### Finding the pressure at which C (diamond) reaches a target volume per atom

The volume per atom of C (diamond) depends on the pressure. Using PET-OMAD-S in UPET 0.3.1, we search for the setting that brings it to 5.372 Å³, within 0.010 Å³. The setup permits calculations at 0, 5, 10, 15 and 20 GPa, and no other values can be chosen.

The run at 0 GPa serves as a starting point and gives 5.613 Å³. Because the current value is too high and pressure lowers the volume per atom, the setting is moved accordingly. The run at 10 GPa gives 5.488 Å³. A straight line through the last two runs reaches the target at about 19.3 GPa. The nearest available setting is 20 GPa, which gives 5.375 Å³. At 20 GPa the value of 5.375 Å³ is close enough to the target, and the search is complete.